At what biaxial strain in the (010) plane does the mean nearest-neighbour distance of Mg2ZnCdS4 (Pm) come to 2.4021 Å, within a tolerance of 0.0010 Å? This is settled by calculations at the PBEsol level in VASP 6.6.1. Calculations are, however, available only at 0, +0.75, +1.5 and +2.25 %, so the answer must be drawn from these settings alone.

We begin at +1.5 %, which gives 2.4059 Å. It is known that stretching a crystal usually moves its atoms apart. As the result obtained so far is too high, the search moves accordingly to 0 %, where the value is 2.3922 Å. On a linear estimate, the target should be met at approximately +1.08 %. The closest setting on offer is +0.75 %, and there the result is 2.3988 Å. Thus no available setting reproduces the target of 2.4021 Å to within the tolerance. It lies between the values obtained for the adjacent settings +0.75 % and +1.5 %. The closer is +0.75 %, with 2.3988 Å, and interpolating in a straight line between the two gives about +1.10 %.